Out of 10 crystals that contain indium, we want the one with a band gap of 0.993 eV, give or take 0.040 eV. Each candidate gets its own LDA (VWN) run in FLEUR MaX-R8.1. The geometries here were relaxed with r2SCAN first. These calculations used them as they were. For each candidate we already know the mean atomic mass. Here it is:

```
candidate   structure  mean atomic mass (u)
In2CuAsTe2      I-4m2                 103.9
GaInAu2S4       I-42m                  88.3
In3Ru        P4_2/mnm                 111.4
AlIn2N3          Immm                  49.8
InAg             C2/m                 111.3
Ga3InP4         P-43m                  56.0
In2SbAs          P3m1                 106.6
Ga3InSb4        P-43m                 101.4
Al2InAs3         P3m1                  65.6
AlInO3            R-3                  38.0
```

Here is a useful trend. Among crystals that contain indium, when the mean atomic mass is higher, the band gap is mostly smaller. Earlier results show this. We follow it.

Start with InAg. It comes out at 0.000 eV. The value is too low, so we move to a lower mean atomic mass. We take Al2InAs3 (65.6 u) and get 0.638 eV. Draw a straight line through the last two results. Target at a mean atomic mass of about 40.2 u. So we take AlInO3, whose mean atomic mass is 38.0 u. That gives 2.587 eV. A linear estimate from the last two results says: mean atomic mass near 60.6 u. The nearest candidate left is Ga3InP4, with 56.0 u. Result: 1.016 eV. This crystal fits. The search ends here.